**Setting the density of CdTe (zinc blende) by varying the biaxial strain in the (001) plane**

Sought: the biaxial strain in the (001) plane that brings the density of CdTe (zinc blende) to 5.91 g/cm³, within 0.01 g/cm³. Each run uses PBEsol in ABINIT 10.8.3. Only the settings -2.4, -1.2, 0, +1.2 and +2.4 % are available for calculation, and no values in between can be run.

First, -1.2 %: the run gives 5.87 g/cm³. It is known that stretching a crystal usually lowers its density. Because the current value is too low, the next run used -2.4 % and obtained 5.92 g/cm³. Since the result is within the tolerance, the search ends.